In-plane stress of ZrSi3O8 (P-4m2) as a function of biaxial strain in the (001) plane

The target is an in-plane stress of 1.46 GPa ± 0.30 GPa for ZrSi3O8 (P-4m2). The required biaxial strain in the (001) plane is found from PBEsol runs in VASP 6.6.1. Calculations are available only at -3, -1.5, +1.5 and +3 %.

We begin at -3 % and obtain -3.00 GPa. The current value is too low, and more stretching needs more tensile stress. The search therefore moves to -1.5 %, with -1.47 GPa. A straight line through the last two runs reaches the target at about +1.4 %. The nearest available setting, +1.5 %, gives 1.42 GPa. The result lies within tolerance, so the search stops after three runs.